Finding the biaxial strain in the (100) plane that gives Ta2O5 (Cmmm) the wanted density

To find the biaxial strain in the (100) plane that gives Ta2O5 (Cmmm) a density of 7.631 g/cm³ (within 0.007 g/cm³), I ran CP2K 2026.2 with PBE at several settings. The calculations can only be done at -0.5, 0, +0.5 and +1 %, so those are the values to pick from.

At 0 %, the result was 7.585 g/cm³. We are too low at this point. It is known that stretching a crystal usually lowers its density. That points to -0.5 %, which gives 7.635 g/cm³.

This lies within the tolerance of the target. The search took two runs. Interpolating between runs, exactly 7.631 g/cm³ would be reached at about -0.460 %.